For SiTe2 (CdI2 type), we search for the strain along [1-100] under uniaxial stress that gives a uniaxial stress of -1.0 GPa within 0.1 GPa, calculating each setting with r2SCAN+D3(BJ) in VASP. Keep in mind that calculations are available only at -2.4, -1.2, +1.2 and +2.4 %, so the answer has to be one of these settings.

We start at +2.4 % and obtain 1.4 GPa. So far the result is too high. Recall that more stretching needs more tensile stress. Following that, we try +1.2 % next and obtain 0.7 GPa. Drawing a straight line through the last two results, we expect the target at about -1.7 %. The nearest setting we can use is -1.2 %, and it gives -0.6 GPa. The linear estimate through the last two runs is about -1.9 %. At -2.4 %, the nearest setting available, the result is -1.1 GPa. That is within the tolerance, which ends the search after four runs.